## Target density for Ir (hcp), varying the biaxial strain in the (0001) plane

The question is at which biaxial strain in the (0001) plane the density of Ir (hcp) comes to 22.12 g/cm³, within 0.05 g/cm³. It is settled by PBE calculations run in GPAW 26.7.0. The settings open to us are limited to -3, -2, -1 and 0 %.

At 0 % the result is 21.99 g/cm³.

Next run: -1 %, chosen because the value is too low and stretching a crystal usually lowers its density. It gives 22.24 g/cm³.

No setting meets the target of 22.12 g/cm³. The results of -1 % and 0 %, neighbouring settings, lie on either side of it, but neither is within the tolerance. Closest is -1 %, with 22.24 g/cm³. A straight line between the two results reaches 22.12 g/cm³ at about -0.5 %.